The question was at which pressure the density of AlRu (CsCl type) reaches 8.061 g/cm³, within 0.020 g/cm³. We answered it with PBE calculations in Quantum ESPRESSO. Calculations could be set up at 0, 3, 6 and 12 GPa and at no other settings.

A first run was made at 0 GPa and gave 7.851 g/cm³.

Because pressure raises the density and the last result was too low, the next setting followed directly: 3 GPa. Its run gave 7.963 g/cm³.

Following a straight line through the last two points, the target should be reached near 5.6 GPa. We used 6 GPa, the nearest available setting, and obtained 8.071 g/cm³.

This was within the tolerance, so the search ended after three runs.